We search 11 crystals that contain mercury for a band gap of 0.73 eV, within 0.03 eV, calculating one candidate at a time with LDA in VASP. The structures used here had first been relaxed with PBEsol.

The mean atomic mass of each candidate is already known and listed below.

```
candidate      structure  mean atomic mass (u)
HgTe5               Pmna                   140
MgZn3Hg2S6            Cm                    68
Zn3HgTe4              Cm                   113
Hg3SeS2               Cm                   124
MgZn3Hg2Te6           Cm                   116
CdCu4HgSn2Te8       Amm2                   114
HgCdSe2             P3m1                   118
MgZnHgTe3           C222                   112
MnHgSeS              R3m                    92
MgZn3Hg2Se6           Cm                    91
Cd4HgTe5             I-4                   129
```

Among crystals that contain mercury, a higher mean atomic mass has mostly gone with a smaller band gap in earlier results, and the search uses this.

The calculation for CdCu4HgSn2Te8, the first candidate, gives 0.00 eV. The result is below the target. We turn to MgZn3Hg2S6, whose mean atomic mass is lower at 68 u, and obtain 0.81 eV. To lower the result, we choose MgZn3Hg2Se6, whose mean atomic mass of 91 u is higher. The calculation gives 0.21 eV. No crystal meeting the condition was found in three runs. Taken together with the guiding rule, the results narrow the wanted mean atomic mass to the interval between 68 u and 91 u. The untried candidates all lie outside it, so the search ends. The closest value obtained was 0.81 eV, for MgZn3Hg2S6.